Finding the biaxial strain in the (0001) plane that gives NbCo6W (P-6m2) a target in-plane stress

This search looks for the biaxial strain in the (0001) plane at which NbCo6W (P-6m2) reaches an in-plane stress of -7.048 GPa, within 1.000 GPa. I ran the calculations with PBEsol in GPAW. My runs are restricted to a fixed set of settings, namely -2.4, -1.2, +1.2 and +2.4 %.

The first run, at +1.2 %, gave 6.628 GPa. The last value was too high. Because more stretching needs more tensile stress, I chose -1.2 % for the next run, and it gave -7.508 GPa. The result lies within the tolerance of the target, so no further runs are needed.